Which of 13 crystals that contain tantalum has a formation energy of -2.72 eV/atom, within 0.10 eV/atom? We calculate the formation energy for one candidate at a time, with SevenNet-0 in SevenNet.

Here are the candidates with their mean atomic mass, which is already known.

<table>
<tr><th>candidate</th><th>mean atomic mass (u)</th></tr>
<tr><td>TaCdO3 (cubic perovskite)</td><td>68.3</td></tr>
<tr><td>LuTaN2F2 (P-4m2)</td><td>70.3</td></tr>
<tr><td>Ba2TiTaO6 (Fm-3m)</td><td>59.9</td></tr>
<tr><td>ScTaO4 (Cmc2_1)</td><td>48.3</td></tr>
<tr><td>Rb3TaNb2O9 (Cm)</td><td>51.1</td></tr>
<tr><td>TaMnAlPt (F-43m)</td><td>114.5</td></tr>
<tr><td>Ba3Ta2O8 (R-3m)</td><td>69.4</td></tr>
<tr><td>YTaO4 (P-4m2)</td><td>55.6</td></tr>
<tr><td>TaAlO4 (C2/m)</td><td>45.3</td></tr>
<tr><td>TiTa2 (P-3m1)</td><td>136.6</td></tr>
<tr><td>Ta3AlRu8 (R3m)</td><td>114.9</td></tr>
<tr><td>NaTa2Ag3Sb2O12 (R3)</td><td>57.2</td></tr>
<tr><td>KLiTa2O6 (Amm2)</td><td>50.4</td></tr>
</table>

Earlier results for crystals that contain tantalum show a pattern. Those with a higher mean atomic mass mostly have a higher formation energy. This guides the choice of the next candidate.

1. The first candidate is Rb3TaNb2O9. Its formation energy comes out at -2.47 eV/atom.
2. The result is above the target. We turn to a crystal with a lower mean atomic mass: TaAlO4, at 45.3 u. Its result is -2.98 eV/atom.
3. A linear estimate puts the ideal mean atomic mass at about 48.3 u. Among those left, ScTaO4 is nearest with 48.3 u. It gives -3.12 eV/atom.
4. Against expectation, ScTaO4 moved the value away from the target. The mean atomic mass is only part of the story. We keep looking. To bring the value up, we need a higher mean atomic mass. KLiTa2O6 has 50.4 u and gives -2.67 eV/atom.

That matches the target of -2.72 eV/atom. The search ends here, after four runs.